The question was at which strain along [110] under uniaxial stress the band gap of KMgF3 (cubic perovskite) would reach 11.210 eV, within 0.010 eV, and we answered it with G0W0@PBE calculations in ABINIT. Before any of this, the crystal structures had been relaxed with PBEsol. Only the settings -1.5, 0, +1.5 and +3 % are admissible for the calculations.

We opened with a run at 0 %. It returned 11.370 eV. The value was above the target, but a single point did not show the direction, so we tried +3 % next and got 11.209 eV.

This result was close enough to the target of 11.210 eV, and the search ended after two runs. Between the runs, an interpolation put exactly 11.210 eV at roughly +2.98 %.